# Screening crystals that contain cobalt for a target minimum direct gap

Which of 10 crystals that contain cobalt has a minimum direct gap of 1.72 eV, to within 0.10 eV? To answer this, the minimum direct gap is calculated for one candidate at a time, with HSE06 in the unnamed code. The geometries were not relaxed with the method used here but beforehand with PBEsol. The table below gives the mean atomic mass of each candidate, which is known in advance.

\begin{tabular}{lrr}
\hline
candidate & structure & mean atomic mass (u) \\
\hline
Co2O3 & R-3c & 33.2 \\
Al2CoO4 & spinel & 25.3 \\
Na2GaCoO4 & C2/m & 29.8 \\
NbMnAlCo & F-43m & 58.4 \\
LiAlCo4Se8 & F-43m & 64.4 \\
NaCoO2 & R-3m & 28.5 \\
MgCoGeO4 & Imma & 31.4 \\
LiScCo4Se8 & F-43m & 65.7 \\
HfTiCo2Sb2 & R3m & 98.0 \\
Hf2CoCuGe2 & R3m & 104.1 \\
\hline
\end{tabular}

Since earlier results for crystals that contain cobalt show the minimum direct gap mostly to be smaller when the mean atomic mass is higher, the candidates are chosen with this in mind. The search begins with Hf2CoCuGe2, for which the calculation gives 1.54 eV. That is too low, so the next candidate is a crystal with a lower mean atomic mass: HfTiCo2Sb2, whose mean atomic mass is 98.0 u. It gives 1.69 eV. This crystal meets the requirement, and the search is complete.